Setting the band gap of In2Se3 (P6_1): a search over pressure

Calculations with LDA in VASP determine the pressure at which In2Se3 (P6_1) has a band gap of 0.84 eV, to within 0.01 eV. Runs are available only at 0, 0.5, 1, 1.5 and 2 GPa.

The search begins at 0 GPa, with a result of 0.87 eV.

Run one sat at the edge of the available settings and came out too high. With one side left to search, 1 GPa is next. Result: 0.81 eV.

By a linear estimate the target lies at about 0.50 GPa. The next run is at the nearest available setting, 0.5 GPa: 0.84 eV.

The target was 0.84 eV. This result is within tolerance, and the search stops here.